The task is to find the pressure that brings the mean nearest-neighbour distance of Al10WMo (P312) to 2.6677 Å, within 0.0040 Å. Each run is a PBE calculation in GPAW 26.7.0. Runs are available only at 0, 4, 8 and 16 GPa.

The starting point is 0 GPa. There the value is 2.7559 Å. So far the value is too high. We know that pressure usually brings the atoms closer together. The search therefore moves to 8 GPa. The result is 2.7072 Å. A linear estimate from the last two runs points to about 14.5 GPa. The closest setting we can use is 16 GPa. The result there is 2.6677 Å. This falls within the tolerance. No further runs are needed.